I looked for the thickness of a film with (110) faces at which SrCl2 (fluorite) has a band gap of 5.33 eV, allowing 0.01 eV either way, using SCAN in VASP. Before these calculations, the structures were relaxed with r2SCAN. Please keep in mind that the runs are restricted to 7.3, 12.2, 17.1 and 22 Å.

The calculation at 12.2 Å, the first of the series, gave 5.26 eV. The result is too low, but a single run cannot indicate the direction. A second run at 17.1 Å gave 5.31 eV. The value moved toward the target without reaching it. Continuing in the same direction, the run at 22 Å gave 5.33 eV. As this is within the tolerance, no further runs were needed. The search took three runs in total.